**Screening crystals of two elements by band gap**

Which of these 10 crystals of two elements reaches a band gap of 0.4 eV, within 0.1 eV? We find out by running PBEsol+D3(BJ) in GPAW 26.7.0 on one candidate after another. The crystal structures had been relaxed beforehand, using r2SCAN.

We start from the known mean atomic mass of each candidate:

<table>
<tr><th>candidate</th><th>structure</th><th>mean atomic mass (u)</th></tr>
<tr><td>In2Se3</td><td>P6_1</td><td>93.31</td></tr>
<tr><td>NaO</td><td>P4/mmm</td><td>19.49</td></tr>
<tr><td>ZnTe</td><td>P6_422</td><td>96.49</td></tr>
<tr><td>LiH</td><td>rock salt</td><td>3.97</td></tr>
<tr><td>Ge7C</td><td>Amm2</td><td>65.05</td></tr>
<tr><td>GeSe2</td><td>C222_1</td><td>76.86</td></tr>
<tr><td>InAg</td><td>CsCl type</td><td>111.34</td></tr>
<tr><td>InSb</td><td>zinc blende</td><td>118.29</td></tr>
<tr><td>SiSe2</td><td>C222_1</td><td>62.01</td></tr>
<tr><td>Al2O3</td><td>C2/m</td><td>20.39</td></tr>
</table>

Among crystals of two elements, a higher mean atomic mass mostly goes with a smaller band gap, according to earlier results. That helps us pick the next candidate. Our first calculation, for Al2O3, gives 4.7 eV. That is too high, so next we take a crystal with a higher mean atomic mass: InSb, whose mean atomic mass is 118.29 u. It gives 0.0 eV. A linear estimate from the last two results points to a mean atomic mass of roughly 109.96 u. The closest remaining candidate is InAg, at 111.34 u, which gives 0.0 eV. Below the target, so we choose ZnTe, whose mean atomic mass of 96.49 u is lower, and obtain 0.4 eV. Close enough to 0.4 eV. This crystal is the one we were after.